This report covers a search for the biaxial strain in the (100) plane that gives MgWS4 (P2/c) a band gap of 0.622 eV within 0.010 eV, based on HSE06 calculations in the unnamed plane-wave code. The search is confined to -4.5, -3, -1.5 and 0 %, since runs are possible at these settings only.

The initial calculation is made at 0 % and returns 0.397 eV. With -3 %, the next run gives 0.565 eV. This follows from the first run, which used the outermost setting and returned a value that was too low, so only one side of the range was left to search. The last two runs, joined by a straight line, point to roughly -4.0 %. Run at -4.5 %: 0.629 eV. That meets the target of 0.622 eV within the set tolerance, so no further runs are needed.